A crystal with the wanted band gap among crystals that contain indium

I search 11 crystals that contain indium for a band gap of 1.072 eV, within 0.040 eV. Each candidate gets its own PBEsol calculation in the unnamed code. The mean nearest-neighbour distance of each candidate is known from earlier calculations and appears in the table below.

```
candidate     structure  mean nearest-neighbour distance (Å)
AlInCu2O4          P2/m                                1.880
Mg2AlInP2O10       P2_1                                1.667
In5AsP4            Imm2                                2.553
InCdAgSe3            Cm                                2.589
InSb2BrO4        P4/mmm                                2.319
AlIn3N4            P3m1                                2.050
GaIn3P4           P-43m                                2.443
TaInRu2         Heusler                                2.728
InNi3            I4/mmm                                2.575
TaInSe2S2        P2_1/c                                2.484
In5Sb2P3           Imm2                                2.595
```

Earlier results for crystals that contain indium show that those with a larger mean nearest-neighbour distance mostly have a smaller band gap, and I use that to guide the choice. For In5AsP4, the first candidate, the band gap comes out at 0.330 eV. The result falls short, so a crystal with a smaller mean nearest-neighbour distance comes next. For InSb2BrO4 (2.319 Å) I get 0.816 eV. Too low, so I move to a smaller mean nearest-neighbour distance. AlIn3N4 has 2.050 Å and comes out at 0.234 eV. The result for AlIn3N4 moves away from the target, against the rule of thumb, so the mean nearest-neighbour distance is not all that counts. Since the result lies below the target, I pick AlInCu2O4, whose mean nearest-neighbour distance is smaller at 1.880 Å. It gives 1.066 eV. This lies within the tolerance, so the search ends with this crystal after four runs.